The question here is at which biaxial strain in the (0001) plane the volume per atom of NaLiNb2O6 (R3) comes within 0.03 Å³ of 12.20 Å³. I answered it with PBE calculations in VASP. Only the settings -1.6, -0.8, 0, +0.8 and +1.6 % are open to calculation here.

A first calculation at +0.8 % gives 12.50 Å³.

So far the value is too high. Since stretching a crystal usually gives it more volume, I moved to 0 %, which gives 12.35 Å³.

The linear estimate from the last two runs is about −0.80 %. I used −0.8 %, the nearest setting available, and it gives 12.21 Å³.

This is within the tolerance, so I ended the search here.